Question: at which strain along [1-100] under uniaxial stress does the minimum direct gap of LuGaO3 (P6_3/mmc) come to 2.77 eV, within 0.01 eV? I answer it with PBE calculations in SIESTA. The geometries come from an earlier PBEsol relaxation. Only -3.6, -2.4, -1.2 and 0 % can be computed, so I stay with those.

I start at -2.4 %. It gives 2.74 eV.

Too low. One run does not show which way to go, so I try -1.2 %. It gives 2.77 eV. That is within the tolerance, so I stop here.